Finding the biaxial strain in the (001) plane that gives GaInSbP (Pm) the wanted in-plane stress

The question is at which biaxial strain in the (001) plane the in-plane stress of GaInSbP (Pm) reaches 0.467 GPa, within 0.100 GPa. I answer it with SevenNet-0 calculations in SevenNet. I can run the calculation at -1.5, -0.75, +0.75 and +1.5 % and at no other setting.

My first setting was -0.75 %, which gives -0.518 GPa. It is known that more stretching needs more tensile stress. The value I have is too low, so I stepped to +1.5 % on the appropriate side and obtained 1.007 GPa.

From the last two runs, a linear estimate points to about +0.70 %, so I chose +0.75 % as the nearest available setting. It gives 0.518 GPa. That is within tolerance, so I stopped there.